## Which of the crystals that contain aluminium has the wanted effective hole mass

Among 8 crystals that contain aluminium, find one with an effective hole mass of 0.22 mₑ to within 0.04 mₑ. Each candidate needs its own LDA calculation in VASP 6.6.1.

Below is the minimum direct gap for each candidate. These values come from earlier calculations.

| candidate | minimum direct gap (eV) |
|---|---|
| Al4GaInN6 (P3m1) | 1.5 |
| Al3InAs4 (P-43m) | 1.4 |
| Al3AsP2 (P3m1) | 2.4 |
| La2ScAlO6 (C2/m) | 4.1 |
| Al3As2P (P3m1) | 2.0 |
| La2AlBiO6 (C2/m) | 2.9 |
| Al2S3 (R-3c) | 2.7 |
| La2LuAlO6 (C2/m) | 3.9 |

Among crystals that contain aluminium, a larger minimum direct gap mostly goes with a larger effective hole mass. We use this to choose the next candidate.

1. The first candidate is Al2S3. Its effective hole mass comes out at 0.68 mₑ.
2. A smaller minimum direct gap should bring the value down. So we try Al3As2P, at 2.0 eV. The result is 0.31 mₑ.
3. The last two results, joined by a straight line, point to a minimum direct gap of roughly 1.8 eV. Next: Al4GaInN6 (1.5 eV), result 0.79 mₑ.
4. Against the rule of thumb, Al4GaInN6 takes us further from the target. The minimum direct gap is clearly not the only factor. We keep going. A smaller minimum direct gap should bring the value down. So we try Al3InAs4, at 1.4 eV. The result is 0.22 mₑ.

The search ends here. This crystal is the one.